# Biaxial strain in the (001) plane and the density of BaSrFeBiO6 (F-43m)

This section determines the biaxial strain in the (001) plane at which the density of BaSrFeBiO6 (F-43m) reaches 6.59 g/cm³, within 0.02 g/cm³, using MACE-MPA-0 calculations in MACE. Runs can be carried out at 0, +1.2, +2.4 and +3.6 %, and at no other setting.

The search begins at 0 %, where the result is 6.79 g/cm³. The value obtained so far is too high. Since stretching a crystal usually lowers its density, the next run uses +2.4 %, which gives 6.59 g/cm³. This satisfies the tolerance, which concludes the search.